## Crystals of space group R-3m: search for a crystal with the required elastic constant C44

The task was to find which of 9 crystals of space group R-3m has an elastic constant C44 of 138.5 GPa, within 5.0 GPa. The elastic constant C44 was calculated for one candidate at a time with PET-OMat-S+D3(BJ) in UPET.

From earlier calculations, the volume per atom was available for every candidate:

```
candidate,volume per atom (Å³)
Y2Sc3N5,12.47
GaP,20.32
InAuCl4,25.11
InP,25.70
BP,11.46
AlP,20.78
Sc4C3,15.68
Ba2PI,39.63
SrMgSe2,24.69
```

Among crystals of space group R-3m, earlier data showed volume per atom and elastic constant C44 mostly moving in opposite directions: a larger volume per atom usually meant a lower elastic constant C44. Candidates were picked accordingly.

The initial candidate, Ba2PI, yielded an elastic constant C44 of 17.7 GPa. With the result too low, the search moved to a smaller volume per atom: AlP (20.78 Å³), which gave 35.9 GPa. To bring the value up, a smaller volume per atom was needed. BP, at 11.46 Å³, was calculated and returned 139.6 GPa. This crystal fulfilled the target, 138.5 GPa, and the search ended after three runs.